This section describes a search for the pressure at which the calculated mean nearest-neighbour distance of Ti8CN3 (P2/m) equals 2.0476 Å within 0.0020 Å. All runs used PBEsol as implemented in SIESTA. Runs are available at 0, 3, 6, 9 and 12 GPa and at no other settings.

At 9 GPa, the calculated value is 2.0374 Å. The value obtained so far is too low. Since pressure usually brings the atoms closer together, the next run was made at 3 GPa, which gives 2.0568 Å.

A linear estimate based on the last two points places the target near 5.8 GPa. We therefore ran at 6 GPa, the closest setting available, and obtained 2.0466 Å. This meets the target within the tolerance, and the search is therefore complete.